Which of 10 single layers had an ionisation energy of 5.57 eV, within 0.10 eV? To find out, we calculated the ionisation energy of one candidate at a time, using PBE+D3(BJ) in Quantum ESPRESSO 7.5. The band gap of each candidate was already known from earlier calculations. We listed these values in the table below.

| candidate | band gap (eV) |
|---|---|
| In2S3 | 1.09 |
| InClO | 2.69 |
| SnPb3I8 | 2.23 |
| BAs | 0.75 |
| LiAuI4 | 0.84 |
| BP | 0.89 |
| BSb | 0.32 |
| CdGeCl6 | 2.59 |
| In2NCl | 1.00 |
| AlHO2 | 4.28 |

We used a trend seen in earlier results for single layers: those with a larger band gap mostly had a higher ionisation energy. This guided which candidate we picked. We began with CdGeCl6 and obtained an ionisation energy of 7.71 eV. The last value was too high, so we looked for a smaller band gap. With 0.75 eV, BAs fit, and it gave 4.90 eV. We drew a straight line through the last two results. It reached the target at a band gap of about 1.19 eV, so we took In2S3, the closest remaining candidate at 1.09 eV. It gave 6.87 eV. A straight line through the last two results put the target at a band gap of about 0.87 eV. Of the candidates left, BP came nearest (0.89 eV), and it gave 5.11 eV. Too low. We moved to a crystal with a larger band gap and chose In2NCl, at 1.00 eV. Its result was 5.57 eV. This was the crystal we had been looking for, so the search stopped here.